The question is at what strain along a shortest lattice vector under uniaxial stress the minimum direct gap of Sn3PbO4 (single layer) equals 2.705 eV, give or take 0.004 eV. Each run is a PBEsol calculation in GPAW 26.7.0. The choice is limited to -1.2, 0, +1.2 and +2.4 %. Settings in between can't be run.

A first run at 0 % comes out at 2.735 eV. The value is above the target. To see which way the setting acts, we try -1.2 % and get 2.767 eV. Drawing a straight line through the last two results gives roughly +1.1 %. The nearest setting we can use is +1.2 %, and it gives 2.705 eV. This meets the target, and we stop.